The question now is at which shear strain between [11-20] and [1-100] the effective electron mass of SiC (R3m) reaches 0.41 mₑ, to within 0.01 mₑ. I answer it with PBEsol calculations in VASP. The runs I have available cover 0, +2.25, +4.5 and +6.75 % and nothing in between.

At 0 % I obtain 0.51 mₑ. My first run used a setting at one end of the range, and the value came out too high. That leaves settings on one side only, so I try +2.25 % next, which gives 0.45 mₑ.

The linear estimate from the last two runs is about +3.8 %. The nearest setting I can use is +4.5 %, and there I obtain 0.43 mₑ. If the value changed linearly, the target would be reached at about +6.8 %. The closest available setting is +6.75 %. It gives 0.41 mₑ. The result lies within the tolerance of the target, so I am done after four runs.